For Si3GeO8 (C2), the pressure is sought at which the density equals 3.745 g/cm³, within 0.060 g/cm³. Calculations with SevenNet-l3i5, carried out in SevenNet, provide the answer. Only the settings 0, 4, 8, 12 and 16 GPa are accessible to calculation.

A first calculation at 0 GPa yields 2.555 g/cm³. The next run uses 4 GPa and gives 3.054 g/cm³. This setting was chosen because the value so far was too low, and pressure raises the density. A straight line through the last two runs reaches the target at about 9.5 GPa. The nearest available setting is 8 GPa, which gives 3.353 g/cm³. According to a straight line through the last two points, the target lies at about 13.2 GPa. Of the available settings, 12 GPa is nearest. It yields 3.569 g/cm³. A linear estimate from the last two results places the target near 15.3 GPa. The run is therefore made at 16 GPa, the closest setting available, and yields 3.746 g/cm³. The result is thus close enough to the target, and the search is complete after five runs.